The aim is to find the thickness of a hydrogen-capped film with (110) faces at which SiGe (zinc blende) attains a band gap of 0.884 eV (tolerance 0.050 eV). Calculations with PBE in GPAW 26.7.0 are used to answer this. Calculations are available only at the following settings: 4, 9.9, 15.9 and 21.8 Å.

At 4 Å, the initial calculation yields 2.153 eV.

An extreme setting was used for the first run, and the resulting value exceeded the target. The remaining settings all lie on one side of it. Of these, 15.9 Å came next and gave 0.918 eV. This meets the target within the tolerance. The search concludes after two runs.